At which share of Si replaced by Al does the lattice parameter a of SiO2 (P3_121) reach 5.0258 Å, within 0.0050 Å? Answered by PBE calculations in the unnamed code. Only 0, 4.17, 8.33 and 16.67 % are available as settings.

At 4.17 % the result is 5.0524 Å. The result is too high. To find the direction, a run at 0 % follows: 5.0226 Å. That meets the target of 5.0258 Å within tolerance after two runs. Search complete. For exactly 5.0258 Å, interpolation between runs gives about 0.45 %.